Which of 9 crystals of space group P4/mmm that contain tungsten has a maximum zone-centre phonon frequency without LO shift of 375.6 cm⁻¹, within 6.0 cm⁻¹? The maximum zone-centre phonon frequency without LO shift is calculated for one candidate at a time, with PBEsol in the unnamed plane-wave code.

Earlier calculations provide the bulk modulus of every candidate. The values are shown below.

| candidate | bulk modulus (GPa) |
|---|---|
| Ta3Ru2W | 269.0 |
| Ta2WMo3 | 264.3 |
| Nb5Co4W | 227.7 |
| NiW | 284.9 |
| Ti3Ru2W | 224.0 |
| NbWMo2 | 267.7 |
| MgPt2W | 194.9 |
| TaWSi2Ge2 | 194.6 |
| Al2PtW | 203.7 |

The choice was guided by earlier results for crystals of space group P4/mmm that contain tungsten, in which the maximum zone-centre phonon frequency without LO shift is mostly lower where the bulk modulus is higher.

The calculation for the first candidate, TaWSi2Ge2, yields 404.9 cm⁻¹.

With the result too high, Al2PtW is taken next, as its bulk modulus of 203.7 GPa is higher. It gives 378.1 cm⁻¹.

The target of 375.6 cm⁻¹ is matched within the tolerance by this crystal, and the search was closed after two runs.